The minimum direct gap of AlGaO3 (Cm) is to be brought to 5.87 eV, within 0.01 eV. The required biaxial strain in the (100) plane is found by runs with PBE0@PBE, done in GPAW. A separate method, PBEsol, was used earlier to relax the structures. The runs are limited to -2.25, -1.5, -0.75 and 0 %.

At −1.5 %, a first value of 5.94 eV is obtained. Too high a value is obtained. One run does not show the direction. A second run is therefore made at −0.75 %, with 5.90 eV.

From a linear estimate, the target is expected near −0.19 %. So 0 % is used, as the closest setting. The result is 5.86 eV. This is within the tolerance, and the search ends.